Search over 16 crystals with the cubic perovskite structure for an elastic constant C12 of 90.54 GPa, to within 6.00 GPa. Calculations: LDA in Quantum ESPRESSO, one crystal at a time.

Earlier calculations already give the mean nearest-neighbour distance of every candidate. Listed below.

```
candidate  mean nearest-neighbour distance (Å)
BaNbO3                                   2.192
PbGeO3                                   2.060
BaZrO3                                   2.249
LiPbH3                                   1.998
RbCaCl3                                  2.823
CsCaCl3                                  2.839
RbAgF3                                   2.307
SrTiO3                                   2.085
NaTaO3                                   2.111
CaTlCl3                                  2.801
TaAgO3                                   2.115
LiSrH3                                   2.002
CaSiO3                                   1.916
CaGeO3                                   2.005
CaTiO3                                   2.058
SiPbO3                                   1.989
```

For crystals with the cubic perovskite structure, a larger mean nearest-neighbour distance has mostly gone with a lower elastic constant C12 in earlier results. This guides the choice here.

1. Run 1: CsCaCl3, with an elastic constant C12 of 11.91 GPa.
2. Since the last result is too low, tried RbAgF3 (a smaller mean nearest-neighbour distance, 2.307 Å) and got 56.70 GPa.
3. That is below the target. Moved to a smaller mean nearest-neighbour distance with TaAgO3, at 2.115 Å. Result: 113.79 GPa.
4. Linear estimate from the last two results: target near a mean nearest-neighbour distance of 2.193 Å. Closest remaining candidate is BaNbO3 (2.192 Å). Result: 107.80 GPa.
5. The value is too high, so the next pick has a larger mean nearest-neighbour distance. BaZrO3, with 2.249 Å, gives 88.17 GPa.

Match found: this is the crystal that was looked for. Search closed.